We look for the share of Ti replaced by Sn that brings the lattice parameter c of TiO2 (P6_222) to 6.33 Å, to within 0.02 Å, calculating with PBE in Quantum ESPRESSO. Only the settings 0, 33.3, 66.7 and 100 % were available for the calculations.

The first run, at 33.3 %, gives 6.44 Å. That is too high, and one run does not tell us which way to go, so a second run follows at 0 %. It gives 6.32 Å. The result is within the tolerance, so the search is complete after two runs in total. If we interpolate between the runs, a value of exactly 6.33 Å would lie near 2.8 %.